Among 10 crystals of space group C2, a crystal with a mean nearest-neighbour distance of 2.58 Å, within 0.02 Å, is sought. Candidates are calculated one after another with HSE06, using VASP. For all candidates, the mean atomic mass is available beforehand, as listed below.

| candidate | mean atomic mass (u) |
|---|---|
| Mg2Ge2Sb3As | 79.26 |
| Al8Ga2SbAs5P4 | 48.78 |
| Al2Ag2SO3 | 43.72 |
| Zr2HfTiS2O6 | 47.41 |
| Zn4SiSn3P8 | 55.85 |
| Mg3BeGe4P8 | 38.76 |
| MgZn3C4N8 | 23.78 |
| ZnCu2GeSe2S2 | 60.90 |
| Al8Ga2Sb5AsP4 | 58.15 |
| Mg2Ge2SbAs3 | 67.55 |

The choice of the next candidate is guided by earlier results for crystals of space group C2, in which a higher mean atomic mass is mostly accompanied by a larger mean nearest-neighbour distance. The first crystal taken up is Al8Ga2Sb5AsP4, and its mean nearest-neighbour distance is found to be 2.48 Å. Since the value falls short of the target, the next candidate should have a higher mean atomic mass. The calculation for Mg2Ge2SbAs3, whose mean atomic mass is 67.55 u, gives 2.50 Å. This is below the target, so a crystal with a higher mean atomic mass is taken next. The choice is Mg2Ge2Sb3As, whose mean atomic mass is 79.26 u, and it gives 2.57 Å. The result matches the target of 2.58 Å within the tolerance, so this crystal is the one sought, found after three runs.